Search over biaxial strain in the (001) plane for a chosen volume per atom of SrCoO3 (cubic perovskite)

The task is to find the biaxial strain in the (001) plane at which SrCoO3 (cubic perovskite) has a volume per atom of 10.69 Å³, to within 0.01 Å³. I use PBEsol in VASP for the runs. In this workflow I am limited to the settings -3, -2, -1 and 0 %.

I start at 0 %, which gives 10.77 Å³. The value so far is too high. Since stretching a crystal usually gives it more volume, I moved to -2 %, which gave 10.61 Å³. The straight line through the last two results crosses the target at about -1.0 %. At the nearest setting, -1 %, I get 10.69 Å³. The value is within the tolerance, which completes the search in three runs.